The task is to find the pressure for which the lattice parameter b of MnFe6Co (Pmm2) equals 4.870 Å, allowing 0.005 Å. Runs are done with CHGNet 0.3.0 in the chgnet package. Possible settings for the runs: 0, 4, 8, 12 and 16 GPa only.

The first calculation, at 0 GPa, comes out at 4.939 Å. 8 GPa next, because the value is too high and pressure usually shortens the lattice parameters. Result: 4.869 Å. This is close enough to 4.870 Å, so the search ends here, after two runs. The runs, interpolated, would give exactly 4.870 Å at about 7.89 GPa.